## Adjustment of strain along [001] under uniaxial stress to reach a chosen transverse strain for Ag3Sb (Pmm2)

This section determines the strain along [001] under uniaxial stress at which the transverse strain of Ag3Sb (Pmm2) reaches 0.5 %, within 0.1 %. The answer is obtained from PBEsol calculations in VASP 6.6.1. The available runs are restricted to the settings -2, -1, +1 and +2 %.

At +2 %, the first run yields −0.8 %. It is known that a crystal that is stretched in one direction usually shrinks across it. With the present value too low, the appropriate next setting is +1 %, and it gives −0.4 %.

Drawing a straight line through the two most recent results gives about −1.2 % for the target. The run at −1 %, the nearest available setting, gives 0.4 %. This lies within the tolerance, and the search is complete after three runs.